We search for the share of Hg replaced by Mg that sets the density of LiHg (CsCl type) to 7.6 g/cm³ within 0.4 g/cm³. Each run uses r2SCAN in the unnamed code. Calculations are available only at 0, 25, 50, 75 and 100 %.

The initial setting is 100 %. It yields 1.3 g/cm³. Starting from the end of the range gives a value that falls short of the target. All remaining settings lie on one side. The next choice is 50 %, giving 5.3 g/cm³. A linear estimate from the last two runs points to about 21 %. We run the closest available setting, 25 %. This yields 7.6 g/cm³. The target, 7.6 g/cm³, is thus met within the tolerance. In total the search took three runs.

The following table records each run in the sequence in which it was carried out.

```
share replaced (%)  density (g/cm³)
100                             1.3
50                              5.3
25                              7.6
```